**Matching a wanted transverse speed of sound within crystals that contain tantalum**

Which of 10 crystals that contain tantalum has a transverse speed of sound of 2.18 km/s, within 0.08 km/s? The transverse speed of sound is calculated with LDA in SIESTA, one candidate at a time. Earlier calculations give the volume per atom of each candidate. The table lists these values.

\begin{tabular}{lrr}
\hline
candidate & structure & volume per atom (Å³) \\
\hline
TaZn3 & Cu3Au type & 13.752 \\
TaW & Cmmm & 16.110 \\
TaNbC2 & P4/mmm & 10.825 \\
TaNbP2 & Imm2 & 15.263 \\
Li2TaNbO6 & R-3 & 10.260 \\
LiTaO3 & cubic perovskite & 11.833 \\
Li2TaNbO6 & R3 & 10.197 \\
TaFe3 & Cu3Au type & 11.524 \\
TaAu3S4 & P-43m & 24.709 \\
Hf3TaC4 & Pm-3m & 11.574 \\
\hline
\end{tabular}

Among crystals that contain tantalum, earlier results link a larger volume per atom to a lower transverse speed of sound in most cases. This guides the search.

1. We start with TaAu3S4. The calculated transverse speed of sound is 1.56 km/s.
2. The value falls short of the target. A smaller volume per atom is called for. TaNbP2 has 15.263 Å³ and gives 3.62 km/s.
3. The value exceeds the target. A larger volume per atom is called for. TaW has 16.110 Å³ and gives 2.22 km/s.

This is the crystal that was looked for. The search took three runs.